The question is which of 10 films with (11-20) faces that contain tellurium has an electron affinity equal to 3.85 eV to within 0.03 eV. Candidates are calculated one after another with PW91, using VASP. Structural relaxation was performed separately, with PBEsol. Values of band gap for all candidates are available from earlier calculations and are given in the table.

```
candidate             crystal structure                     film  band gap (eV)
Hg3Te2Se(11-20)                    P3m1                    9.0 Å          0.594
MgZnTe2(11-20)                      R3m                   11.0 Å          1.978
SnPb4TeSe4(11-20)                   R3m                    4.3 Å          1.281
Lu2Tl5Bi3Te10(11-20)                  –  11 Å, Lu at the surface          0.462
CdHgTeS(11-20)                     P3m1                    6.5 Å          1.496
Sn2TeS(11-20)                      R-3m                    8.5 Å          0.664
HgZnTe2(11-20)                      R3m                    8.9 Å          1.129
Zn2HgTe2Se(11-20)                  P3m1                    8.6 Å          1.293
AgInTe2(11-20)                      R3m                    4.6 Å          1.602
Pb3TeSeS(11-20)                    P3m1                    4.3 Å          1.518
```

Selection rule, valid for films with (11-20) faces that contain tellurium: a larger band gap mostly indicates a smaller electron affinity, according to earlier results.

The first candidate is Lu2Tl5Bi3Te10(11-20). Its electron affinity is 4.01 eV.

Since the value exceeds the target, the search moves to a larger band gap. Sn2TeS(11-20), at 0.664 eV, gives 3.86 eV.

The search is complete: the crystal sought has been identified after two runs.